## Which of the crystals that contain aluminium has the wanted formation energy

There are 11 crystals that contain aluminium to choose from. The target is a formation energy of -0.4578 eV/atom, with a tolerance of 0.0900 eV/atom. The candidates are calculated one after another with SevenNet-0 in SevenNet. The table below lists the mean nearest-neighbour distance of each candidate. These values come from earlier calculations.

```
candidate   structure  mean nearest-neighbour distance (Å)
MgAl3            Cmmm                               2.9034
ZrHf4Al3        P-6m2                               3.0408
Al2Co2NiAg      P-4m2                               2.4509
AlIn4BiP4          Cm                               2.5444
Al2Tl2SO3        R-3m                               2.2073
AlGaIn3P5         R3m                               2.4604
Ba2LiAlO4      P4/mmm                               2.1014
AlRu        CsCl type                               2.6043
AlInO3         I4/mcm                               1.9615
AlGaInP3         Imm2                               2.4217
AlInCdO4          R3m                               2.0178
```

Earlier results for crystals that contain aluminium show a trend. Those with a larger mean nearest-neighbour distance mostly have a higher formation energy. We use this to guide the choice.

I started with AlIn4BiP4. The calculation gives -0.1876 eV/atom. The value lies above the target. A crystal with a smaller mean nearest-neighbour distance is therefore next. This is Al2Co2NiAg, at 2.4509 Å. The result is 0.1843 eV/atom. Against the rule of thumb, Al2Co2NiAg moved the result away from the target. This shows that the mean nearest-neighbour distance is not all that counts. The search is not finished yet. Since the value is too high, the search moves to a smaller mean nearest-neighbour distance. The next candidate is Ba2LiAlO4, with 2.1014 Å. It gives -2.4634 eV/atom. A linear estimate from the last two results gives a mean nearest-neighbour distance of about 2.3661 Å. The closest remaining candidate is AlGaInP3, at 2.4217 Å. Its result is -0.4198 eV/atom. The result lies within the tolerance. This crystal is the answer, found after four runs.